This record follows a search through 12 crystals of two elements for a density of 3.84 g/cm³, within 0.30 g/cm³. Each candidate is calculated in turn with r2SCAN, using VASP 6.6.1.

Before the search, we already know the mean atomic mass of each candidate, as listed below.

| candidate | mean atomic mass (u) |
|---|---|
| Sr2Ge (Pnma) | 83 |
| SnO2 (P6_422) | 50 |
| LuHg (CsCl type) | 188 |
| Ni2Sn (P6_3/mmc) | 79 |
| CoAs2 (Pa-3) | 70 |
| LiHg (CsCl type) | 104 |
| RuGe2 (Cmce) | 82 |
| Ga2Mo (P6_3/mmc) | 78 |
| MgAl2 (I4/mmm) | 26 |
| BiSb7 (R3m) | 133 |
| Si11C5 (Pm) | 23 |
| TiGe (P-3m1) | 60 |

The choice is guided by what earlier results show for crystals of two elements: where the mean atomic mass is higher, the density is mostly higher as well. Starting with CoAs2, we obtain 7.43 g/cm³. The result lies above the target, so the search moves to a lower mean atomic mass. MgAl2, at 26 u, gives 2.44 g/cm³. The last two results, joined by a straight line, suggest a mean atomic mass of about 38 u. Among those left, SnO2 (50 u) is closest. The result is 3.65 g/cm³. This crystal is the one the search was for. It took three runs to find it.